The lattice parameter a of HfNiSi (half-Heusler) as the pressure is varied

We sought the pressure at which the lattice parameter a of HfNiSi (half-Heusler) reaches 5.767 Å, within 0.004 Å. The lattice parameter a was calculated with PET-OMat-S in UPET. Only 0, 2, 4 and 8 GPa are available as settings for the runs.

At 8 GPa, the result is 5.681 Å. The current result is too low. Because pressure usually shortens the lattice parameters, the search moved to 4 GPa, which gave 5.723 Å. A straight line through the last two runs reaches the target at about -0.2 GPa. The nearest available setting is 0 GPa, which gives 5.769 Å. The search stops here, since the result matches 5.767 Å within the tolerance.

The table summarizes the runs described above in chronological order.

```
pressure (GPa)  a (Å)
8               5.681
4               5.723
0               5.769
```